Share of Ge replaced by Si as a control parameter for the lattice parameter c of Ge5SnN8 (Pm)

The question addressed here is the share of Ge replaced by Si needed for the lattice parameter c of Ge5SnN8 (Pm) to reach 8.0046 Å within 0.0200 Å. It is answered by r2SCAN calculations run in VASP. Calculations are available only at 0, 40, 60, 80 and 100 %.

At 100 %, the starting point, the value is 7.8549 Å.

A value that is too low at the extreme setting of the range leaves only one direction open. The search continued with 60 % and obtained 8.0054 Å.

This lies within the tolerance, and the search ends after two runs.